# Setting biaxial strain in the (0001) plane to reach a given volume per atom in MoP (WC type)

Search over biaxial strain in the (0001) plane for MoP (WC type). Goal: volume per atom = 14.280 Å³ within 0.020 Å³. Runs: PBE+D2, Quantum ESPRESSO 7.5. Runs are available only at -1.5, -1, -0.5 and 0 %.

The first calculation, at 0 %, gives 14.374 Å³. Because stretching a crystal usually gives it more volume, a value that is too high calls for a step toward -0.5 %. Run at -0.5 %: 14.273 Å³. The result is close enough to 14.280 Å³. Search ends.